We looked for the pressure that brings the lattice parameter a of ZrNbPb2O6 (P4/mmm) to 5.726 Å (tolerance 0.007 Å), calculating with PBEsol in VASP. We can carry out calculations at 0, 4, 8 and 12 GPa, and at no other settings.

We started at 0 GPa, which gives 5.786 Å.

Pressure usually shortens the lattice parameters, as is well established. With the value too high, the search moves to 8 GPa and obtains 5.708 Å.

Between 0 GPa and 8 GPa the target must be crossed, so 4 GPa comes next. It gives 5.745 Å.

No available setting hits 5.726 Å closely enough. It sits between the values for the neighbouring settings 4 GPa and 8 GPa, with 8 GPa the closer at 5.708 Å. A linear estimate between the two reaches the target at about 6.1 GPa.